### Search over biaxial strain in the (0001) plane for a chosen density of In4Sb3P (P3m1)

The task is to find the biaxial strain in the (0001) plane at which the density of In4Sb3P (P3m1) reaches 5.66 g/cm³, within 0.01 g/cm³. Each run is a PBEsol calculation in Quantum ESPRESSO 7.5. Runs are available only at the following settings: -1.6, -0.8, 0, +0.8 and +1.6 %.

The search starts at 0 %, where the result is 5.53 g/cm³.

The current value is too low. Since stretching a crystal usually lowers its density, the next run uses -0.8 %, which gives 5.60 g/cm³.

Drawing a straight line through the last two results puts the target near -1.49 %. The next run uses -1.6 % and gives 5.66 g/cm³.

With this result inside the tolerance, the workflow finishes after three runs.